**A scan over the pressure to reach a wanted volume per atom for Ge3Sn4C (P-43m)**

The question here is at which pressure the volume per atom of Ge3Sn4C (P-43m) reaches 24.02 Å³, within 0.10 Å³. We answer it with SevenNet-0 calculations in SevenNet. Runs can be done at 0, 1.5, 3 and 4.5 GPa, but not at any setting in between or beyond.

We start at 0 GPa and get 25.85 Å³. Physics helps here: pressure lowers the volume per atom. As the current value is too high, we move to 3 GPa. The result is 24.49 Å³. A linear estimate from the last two runs points to about 4.0 GPa. We use 4.5 GPa, the nearest setting we can run, and obtain 23.95 Å³. That is close enough to the target of 24.02 Å³, so the search ends after three runs.